Problem: at which shear strain between [11-20] and [1-100] does the mean nearest-neighbour distance of ReSnSe4 (P-6m2) reach 2.676 Å, within 0.001 Å? I answer this with optB88-vdW calculations in CP2K. For the calculations, I am limited to 0, +1.2, +2.4 and +3.6 %.

I start at +3.6 %, which gives 2.666 Å.

I began with the setting at the end of the range. The value there is too low, so the remaining candidates all lie on one side, and I continue with +1.2 %, which gives 2.672 Å.

I draw a straight line through the last two results. It meets the target near -0.4 %, so I run at 0 %, the closest setting, and get 2.676 Å.

That is close enough to the target of 2.676 Å, and I stop.